We search 13 crystals that contain oxygen for a Debye temperature of 502.10 K, within 20.00 K, using PBEsol calculations in VASP, one candidate after another.

Before starting, look at the volume per atom of the candidates, which earlier calculations provide:

```
candidate         structure  volume per atom (Å³)
LiInO2             P4_12_12                 13.47
La3MgO                Pm-3m                 25.67
Zn3CdO4               Pm-3m                 10.75
Ca2CuO3                Immm                 12.27
SiGeO4                F-43m                 18.90
Al2Ag2SO3                C2                 14.28
GeSnO3     cubic perovskite                 12.89
YAlO3                  P3m1                 11.82
SrGe2PbO6             Fm-3m                 11.20
Li2O           antifluorite                  8.04
SiGe2SnO8              P2/m                  9.69
SnSiO4                F-43m                 22.41
AgIO4                I4_1/a                 13.55
```

Among crystals that contain oxygen, earlier results show that a larger volume per atom mostly goes with a lower Debye temperature. We use this to choose the next candidate.

First, SiGe2SnO8 is calculated, giving 717.32 K. Too high. A larger volume per atom is needed, so Al2Ag2SO3 (14.28 Å³) is next, giving 306.14 K. From a linear estimate based on the last two results, the target lies near a volume per atom of 12.09 Å³. We take Ca2CuO3 (12.27 Å³) and get 571.10 K. Drawing a straight line through the last two results gives a volume per atom of about 12.79 Å³. The closest remaining candidate is GeSnO3, at 12.89 Å³, which gives 500.80 K. The search among the candidates therefore ends with this crystal, whose result lies within the tolerance.